The aim was to find the share of Se replaced by Te at which the mean nearest-neighbour distance of Sn4Se3S5 (R3m) came to 2.6749 Å, within 0.0030 Å. The runs used PBEsol in the unnamed plane-wave code. Only a fixed set of settings was available for the simulations: 0, 33.3, 66.7 and 100 %.

The first run, at 66.7 %, gave 2.6436 Å. Since the result fell short and a single run said nothing about the direction, 0 % was tried next. It gave 2.6075 Å. That step went the wrong way, so the next run was at 100 %, on the other side. It gave 2.6756 Å. With that, the target of 2.6749 Å was met, and the search stopped.